# Target band gap among crystals that contain lithium

Target: a band gap of 4.69 eV, within 0.20 eV, among 8 crystals that contain lithium. Each candidate is calculated in turn with HSE06@PBE in GPAW. All structures had been relaxed with PBE before these calculations.

The mean atomic mass of each candidate is already known:

\begin{tabular}{lrr}
\hline
candidate & structure & mean atomic mass (u) \\
\hline
Li2IrReO6 & R-3 & 48.83 \\
Cs2Li2SiO4 & P-1 & 41.31 \\
LiGaO2 & Cmmm & 27.17 \\
NaLiTaNbO6 & C2 & 39.98 \\
Li2GeO3 & Cmc2\_1 & 22.42 \\
NaLiTa2Se6 & R3 & 86.57 \\
Li2NbSbS6 & R3 & 42.09 \\
Li2TaNbO6 & P4/mmm & 38.37 \\
\hline
\end{tabular}

Earlier results for crystals that contain lithium show that those with a higher mean atomic mass mostly have a smaller band gap, which guides the choice. We start with Li2TaNbO6, which gives 3.43 eV. To raise the result, LiGaO2 is chosen for its lower mean atomic mass of 27.17 u. It gives 4.39 eV. A linear estimate from the last two results gives a mean atomic mass of about 23.67 u. The closest remaining candidate, Li2GeO3 at 22.42 u, yields 5.37 eV. The search closes without a hit. Its rule and the data so far call for a mean atomic mass in the range 22.42 u to 27.17 u to reach 4.69 eV. No untried candidate lies in that range. The best result, from three runs, was 4.39 eV for LiGaO2.